The question is at which thickness of a hydrogen-capped film with (111) faces the minimum direct gap of Ge (diamond) reaches 0.577 eV, within 0.020 eV. This can be answered with calculations using r2SCAN in VASP 6.6.1. All structures used here come from an earlier relaxation with PBE. Runs can be set up at 6.7, 10, 13.3 and 16.6 Å, but not at any setting other than these.

A first run at 16.6 Å comes out at 0.423 eV.

The first run used a setting at one end of the range, and its value came out too low. That leaves only the settings on one side, so the next run uses 13.3 Å. It gives 0.491 eV.

That moved in the right direction but not far enough. Going further, to 6.7 Å, gives 0.810 eV.

With the target between the values at 6.7 Å and 13.3 Å, the next setting is 10 Å. The result is 0.586 eV.

That falls within the tolerance around the target, which ends the search.